This search looks for the biaxial strain in the (0001) plane that gives CdZnS2 (R3m) a mean nearest-neighbour distance of 2.361 Å. The tolerance is 0.001 Å. Each run uses AM05 in VASP. Only -3, -2, -1 and 0 % can be used. Other settings are not available for runs.

First run: at 0 %, the value is 2.379 Å. The value so far is too high. It is known that stretching a crystal usually moves its atoms apart. The next setting is therefore -2 %. It gives 2.364 Å. The value moved toward the target but stopped short. So the next run goes further, to -3 %. The result is 2.357 Å. No available setting reaches 2.361 Å within the tolerance. The target lies between the results of -3 % and -2 %, which are neighbours. Of these, -2 % is closer, at 2.364 Å. The line joining the two results meets the target at about -2.4 %.